I was looking for one among 11 crystals that contain oxygen with a maximum zone-centre phonon frequency without LO shift of 1153.0 cm⁻¹, to within 20.0 cm⁻¹. Each candidate was calculated in turn in UPET 0.3.1 using PET-MAD-S 1.6.

The table below lists the mean nearest-neighbour distance of each candidate, taken from earlier calculations.

```
candidate  structure  mean nearest-neighbour distance (Å)
WSiSn2O8         R3m                                1.750
SiGePb2O8       C2/m                                1.877
Zn4SeO7        F-43m                                1.849
NaBO2          I-42d                                1.684
CrW2O9          Cmmm                                1.848
InSi2PO8       I-4m2                                1.687
HfTi2WO8        Pmm2                                1.886
ZnAlGaO4         R3m                                1.924
Re3MoO12      P4/mmm                                1.865
SiO2          P6_422                                1.609
Ta3VO10           Cm                                1.844
```

For crystals that contain oxygen, a larger mean nearest-neighbour distance had mostly gone with a lower maximum zone-centre phonon frequency without LO shift in earlier results. I chose candidates with that in mind.

The search began with Zn4SeO7, for which I got 672.5 cm⁻¹. The result was below the target, so the next candidate needed a smaller mean nearest-neighbour distance. I chose SiO2 (1.609 Å), which gave 1152.8 cm⁻¹. Since that was close enough to 1153.0 cm⁻¹, this crystal was the one sought.